At which biaxial strain in the (0001) plane does the minimum optical phonon frequency of AgSbTeSe (P3m1) come to 38 cm⁻¹, within 1 cm⁻¹? We answered this with PBE calculations in VASP. Only -2, -1, 0, +1 and +2 % are available as settings for the runs.

A first calculation at 0 % yields 42 cm⁻¹.

The value exceeds the target. A second run at +1 % gives 38 cm⁻¹.

The target was 38 cm⁻¹, and this result is within the tolerance. The search ended after two runs.